Calculations with PBE+D3(BJ), performed in VASP 6.6.1, are used to determine the biaxial strain in the (0001) plane at which InSe (P6_3/mmc) attains a mean nearest-neighbour distance of 2.6231 Å, within 0.0020 Å. Calculations can be carried out only at the following settings: -4.5, -3, -1.5 and 0 %.

The first run, at 0 %, gives 2.6613 Å. At this stage the result was too high. It is known that stretching a crystal usually moves its atoms apart. Accordingly, the search moved to -1.5 %, where the calculated value was 2.6476 Å.

The straight line through the two most recent points crosses the target at about -4.2 %. A run at -4.5 %, the nearest available setting, gives 2.6226 Å. This satisfies the tolerance. In total the search comprised three runs.